We calculate the minimum direct gap of SrLaGaO4 (I4mm) with PBEsol in Quantum ESPRESSO at several values of the biaxial strain in the (110) plane until it equals 3.482 eV within 0.005 eV. Runs can be made at 0, +0.5, +1 and +1.5 % only.

The run at +1.5 % comes out at 3.406 eV. Since the first run, at an end setting, already gave a value that is too low, only one side is left. Next: +1 %, giving 3.442 eV. The last two runs, joined by a straight line, point to about +0.44 %. At +0.5 %, the closest available, the result is 3.479 eV. This matches 3.482 eV within the tolerance. The search ends after three runs.